Search for the biaxial strain in its plane that gives Bi2S3 (single layer) the wanted electron affinity

Here the question is at what biaxial strain in its plane the electron affinity of Bi2S3 (single layer) comes to 4.13 eV within 0.02 eV, and it is answered by r2SCAN calculations run in the unnamed plane-wave code. Runs are restricted to -2, -1, 0, +1 and +2 %.

A value of 4.30 eV is obtained in the first run, at 0 %.

With the result too high and no direction yet known, a second calculation at +2 % gives 4.50 eV.

The linear estimate based on the last two runs is about -1.7 %. Running at the nearest available setting, -2 %, yields 4.14 eV.

The result meets the target of 4.13 eV within the tolerance, which ends the search.